Selection of elemental crystals by bulk modulus

Which of 11 elemental crystals has a bulk modulus of 290.34 GPa, within 9.00 GPa? The bulk modulus is calculated for one candidate at a time with vdW-DF-C09 in SIESTA. Earlier calculations provide these values of the volume per atom:

| candidate | structure | volume per atom (Å³) |
|---|---|---|
| Co | fcc | 10.4 |
| Ag | fcc | 16.8 |
| Pd | fcc | 14.5 |
| Al | fcc | 16.6 |
| Ir | fcc | 14.2 |
| Si | Ia-3 | 18.6 |
| Mo | bcc | 15.5 |
| Pt | fcc | 15.1 |
| Si | R-3 | 18.3 |
| Si | Cmcm | 22.1 |
| Rh | fcc | 13.6 |

Earlier data on elemental crystals link the volume per atom to the bulk modulus. A larger volume per atom there mostly means a lower bulk modulus. This directs the search.

1. Pt is calculated first. It gives 279.49 GPa.
2. Below the target. The search turns to Pd, whose volume per atom is 14.5 Å³, a smaller value. Its result is 205.39 GPa.
3. The result for Pd moved away from the target, against the rule of thumb. The volume per atom is not all that counts. Since the value is too low, Rh follows. Its volume per atom of 13.6 Å³ is smaller. The calculation gives 292.51 GPa.

The search ends with this crystal, after three runs. Its result is within the tolerance.